## Tuning the mean nearest-neighbour distance of Bi3SbTe6 (single layer) by varying the biaxial strain in its plane

We look for the biaxial strain in its plane that brings the mean nearest-neighbour distance of Bi3SbTe6 (single layer) to 3.078 Å, with a tolerance of 0.002 Å, using PET-OMat-S calculations in UPET. Calculations can only be run at the following settings: -2.4, -1.2, 0, +1.2 and +2.4 %.

Starting at 0 %, we obtain 3.083 Å. The value so far is too high. Since stretching a crystal usually moves its atoms apart, the next setting should be -1.2 %, which gives 3.074 Å. The search ends without a match. Settings -1.2 % and 0 % are neighbours and their results lie on either side of 3.078 Å, but both miss the tolerance. Of the two, -1.2 % comes closest with 3.074 Å. Joining the two results with a straight line gives an estimate of about -0.7 % for the target.